We ask at which pressure the volume per atom of Zr3Ag3Hg2 (Pmm2) reaches 18.216 Å³, within 0.060 Å³, and answer this with calculations using PBEsol in the unnamed plane-wave code. We restrict the runs to 0, 2, 4 and 8 GPa, and no intermediate settings are computed.

A first run at 0 GPa returns 19.460 Å³. The current result is too high, and pressure lowers the volume per atom. The next run therefore uses 2 GPa and yields 19.109 Å³. Drawing a straight line through the two latest results puts the target near 7.1 GPa. At 8 GPa, the closest setting on offer, the result is 18.243 Å³. That meets the target: at 8 GPa, the result is 18.243 Å³, after three runs in all.

For reference, the table below gives the full sequence of runs described so far.

```
pressure (GPa)  volume per atom (Å³)
0                             19.460
2                             19.109
8                             18.243
```